The question is at which strain along [001] under uniaxial stress the density of TaRuO4 (P2_1/c) reaches 8.95 g/cm³, within 0.01 g/cm³. Calculations with MACE-MPA-0 in MACE answer it. No runs can be made at settings other than 0, +1.2, +2.4 and +3.6 %.

At 0 %, the first run gives 9.07 g/cm³. The current value is too high. It is known that stretching a crystal usually lowers its density. The next setting is chosen on that basis. The run uses +2.4 %. It gives 8.99 g/cm³.

Drawing a straight line through the last two runs puts the target at about +3.6 %. The run is made at +3.6 %, as close as possible. It gives 8.95 g/cm³. This matches the target of 8.95 g/cm³ closely enough. The search ends.